Our aim was to find a candidate among 13 crystals of space group P4/mmm with a density within 0.100 g/cm³ of 8.375 g/cm³. The calculations were done one crystal at a time in SevenNet with SevenNet-0. To guide the search, the table shows the known mean atomic mass of each candidate.

```
candidate  mean atomic mass (u)
Al2NiRh                      54
BaGe2PbO6                    59
MnCo                         57
La2TiBiO6                    63
Mg2ZnCdO4                    36
BaSrCo2O6                    44
Sr2HfRuO6                    55
Zr2AuBiO6                    68
InAg2Ge                     101
Ga2Pt8Te                    166
Ba2CeZrO6                    60
CaYSbS                       71
LaTiAl2O6                    34
```

Earlier results for crystals of space group P4/mmm show that those with a higher mean atomic mass mostly have a higher density. We used this to guide which candidate to try.

For Sr2HfRuO6, our first candidate, we get a density of 6.799 g/cm³. This is too low, so next we tried a crystal with a higher mean atomic mass: CaYSbS, whose mean atomic mass is 71 u. It gives 4.259 g/cm³. Against our rule of thumb, CaYSbS ends up further from the target. This shows that the mean atomic mass is not the only thing that counts, so we continued the search. Since the target is undershot, the next candidate is InAg2Ge, whose mean atomic mass is higher at 101 u, and it returns 8.414 g/cm³. This meets the target: InAg2Ge gives 8.414 g/cm³, which is close enough to 8.375 g/cm³. We needed three runs in total.